## A target band gap among crystals of space group R32 that contain oxygen

The goal is to find, among 9 crystals of space group R32 that contain oxygen, one with a band gap of 3.37 eV to within 0.10 eV. We compute the band gap candidate by candidate, using LAK in VASP 6.6.1. One thing to keep in mind is that the structures were relaxed beforehand with a different method, PBE. Already known for each candidate is its mean atomic mass, shown below.

```
candidate	mean atomic mass (u)
LaYSc2O6	41.37
BaLaSn2O6	60.97
LaYAl2O6	37.78
BaZrAl2O6	37.85
CaZrAl2O6	28.13
SrSnBi2O6	72.03
LaAl2BiO6	49.78
YAl2InO6	35.37
KLiTa2O6	50.39
```

Because earlier results for crystals of space group R32 that contain oxygen show a higher mean atomic mass mostly paired with a smaller band gap, the mean atomic mass guides which candidate to try.

The first candidate is KLiTa2O6, and it gives 3.18 eV. Below the target. Next is LaAl2BiO6, whose mean atomic mass is lower at 49.78 u, giving 3.37 eV. Finally, LaAl2BiO6 comes out at 3.37 eV, close enough to 3.37 eV, and we stop after two runs.